At which pressure does the effective electron mass of SiGeSnS6 (Cc) reach 0.533 mₑ, within 0.007 mₑ? We answer this with PBE calculations in GPAW 26.7.0. Only the settings 0, 1, 2 and 3 GPa are admissible for the calculations.

Starting from 0 GPa, the calculation gives 0.548 mₑ.

The opening run at the edge of the range produced a value that is too high. With one side excluded, the search continues at 1 GPa, which yields 0.514 mₑ.

Between the neighbouring settings 0 GPa and 1 GPa, the results enclose the target of 0.533 mₑ without either falling inside the tolerance. The best available value is 0.548 mₑ, obtained with 0 GPa. Interpolating linearly, the target would be reached at about 0.4 GPa.